**Setting the shortest interatomic distance of Co (hcp) through the pressure**

The goal is a shortest interatomic distance of 2.446 Å for Co (hcp), within 0.001 Å. We look for the pressure that gives it. The runs use PBEsol in the unnamed plane-wave code. The catch is that runs exist for -2, -1, 0, 0.3, 0.7, 1.5, 3, 5, 7.5 and 10 GPa and for nothing in between.

The search begins at 0 GPa, which gives 2.439 Å. The value came out too low. What we know is that pressure usually brings the atoms closer together. So -2 GPa is the sensible next step. It gives 2.446 Å. This meets the target 2.446 Å within the tolerance. No more runs are needed.